The aim is to find, among 9 bismuth-doped crystals, one with a change in volume per atom of 2.19 % within 0.08 %. Candidates are calculated one at a time with PET-MAD-S 1.6 in UPET.

For each candidate, previous calculations provide the distance to the site's neighbours, as shown below.

```json
[
  {"candidate": "Ni3Cu3Sb2", "crystal structure": "P-4m2", "defect": "Bi-doped, cell of 32 atoms", "mean distance to neighbours (Å)": 2.735},
  {"candidate": "SiGeSn", "crystal structure": "P3m1", "defect": "Bi-doped, cell of 24 atoms", "mean distance to neighbours (Å)": 2.806},
  {"candidate": "Ge2Sb2Te5", "crystal structure": "Cm", "defect": "Bi-doped, cell of 36 atoms", "mean distance to neighbours (Å)": 3.135},
  {"candidate": "SiGe4Sn3", "crystal structure": "Cm", "defect": "Bi-doped, cell of 32 atoms", "mean distance to neighbours (Å)": 2.782},
  {"candidate": "SiGe2Sn", "crystal structure": "P3m1", "defect": "Bi-doped, cell of 36 atoms", "mean distance to neighbours (Å)": 2.716},
  {"candidate": "Mo3Si", "crystal structure": "Pm-3n", "defect": "Bi-doped, cell of 32 atoms", "mean distance to neighbours (Å)": 2.852},
  {"candidate": "SiGe3", "crystal structure": "Cm", "defect": "Bi-doped, cell of 36 atoms", "mean distance to neighbours (Å)": 2.688},
  {"candidate": "MoP", "crystal structure": "WC type", "defect": "Bi-doped, cell of 36 atoms", "mean distance to neighbours (Å)": 2.652},
  {"candidate": "SnGeSiC", "crystal structure": "R3m", "defect": "Bi-doped, cell of 32 atoms", "mean distance to neighbours (Å)": 2.548}
]
```

Among bismuth-doped crystals, a larger distance to the site's neighbours has in earlier results mostly gone with a smaller change in volume per atom. The search makes use of this.

First, Bi-doped Ge2Sb2Te5 is calculated, giving 0.64 %. Since the result is too low, Bi-doped Mo3Si is chosen next for its smaller distance to the site's neighbours of 2.852 Å. The result is 2.23 %. This crystal fulfils the requirement. No further candidates are examined.